Screening crystals that contain palladium by maximum atomic spin moment

Among 9 crystals that contain palladium, we look for one with a maximum atomic spin moment of 1.22 μB, within 0.10 μB. We calculate candidates one by one with PBE in CP2K. The table lists the density of states near the Fermi level of every candidate, taken from earlier calculations.

\begin{tabular}{lrr}
\hline
candidate & structure & DOS within 0.2 eV of the Fermi level (states/eV per atom) \\
\hline
MnFePd & P3m1 & 0.75 \\
PdRuSi & P-62m & 0.92 \\
MnFePd6 & P4/mmm & 0.76 \\
Mn4PdPt & R-3m & 0.74 \\
Fe5Co4Pd & P4/mmm & 0.61 \\
Ni2Pd & CdI2 type & 1.61 \\
MnFeNiPd & Ama2 & 0.96 \\
NiPd & CsCl type & 1.33 \\
FeAuPd6 & P4/mmm & 0.97 \\
\hline
\end{tabular}

Earlier results on crystals that contain palladium point to a trend: where the density of states near the Fermi level is higher, the maximum atomic spin moment is mostly smaller. This trend guides the choice.

We begin the search with Mn4PdPt and obtain 4.29 μB. Since the value lies above the target, we move to a higher density of states near the Fermi level and take NiPd, at 1.33 states/eV per atom. It yields 0.83 μB. We need a higher value, so we choose FeAuPd6, with a lower density of states near the Fermi level of 0.97 states/eV per atom. Its result is 3.49 μB. After three runs, we stop the search. The rule and the results point to a density of states near the Fermi level between 0.97 states/eV per atom and 1.33 states/eV per atom, and no candidate we have not yet tried lies in that window. NiPd comes closest, with 0.83 μB.